### Selecting crystals of space group Cm that contain nitrogen by band gap

Among 13 crystals of space group Cm that contain nitrogen, one with a band gap of 2.43 eV within 0.10 eV is sought. PBE calculations in Quantum ESPRESSO treat one candidate at a time. Structures used here come from an earlier relaxation with PBEsol. The mean atomic mass is already known for each candidate:

| candidate | mean atomic mass (u) |
|---|---|
| Y2GaN3 | 48.26 |
| SiGeN2O | 28.95 |
| Al4GaInN6 | 31.38 |
| Zr3Hf2TiN6 | 63.55 |
| Sc3AlIn2N6 | 39.63 |
| AlGaInN3 | 42.26 |
| InB2SbN2 | 47.70 |
| ScGaIn2N4 | 50.04 |
| Al2GaN3 | 27.62 |
| TiCrCN | 31.47 |
| ZrHfN2O | 62.75 |
| Hf2NbW2N5 | 88.76 |
| TiWCN | 64.43 |

Among crystals of space group Cm that contain nitrogen, a higher mean atomic mass has mostly gone with a smaller band gap in earlier results. The choice of the next candidate relies on this, within crystals of space group Cm that contain nitrogen only. First candidate: AlGaInN3, giving 1.35 eV. Below target, so a lower mean atomic mass is needed. Al2GaN3, at 27.62 u, gives 3.29 eV. Linear estimate: a mean atomic mass of about 34.11 u. The nearest remaining candidate, TiCrCN (31.47 u), gives 0.00 eV. The last two results, joined by a straight line, point to a mean atomic mass of about 28.63 u. Of the remaining crystals, SiGeN2O (28.95 u) is nearest, with 3.64 eV. Too high: the search moves to a higher mean atomic mass, choosing Al4GaInN6 (31.38 u). The result is 2.45 eV. The value lies within the tolerance, so this crystal is the answer to the search.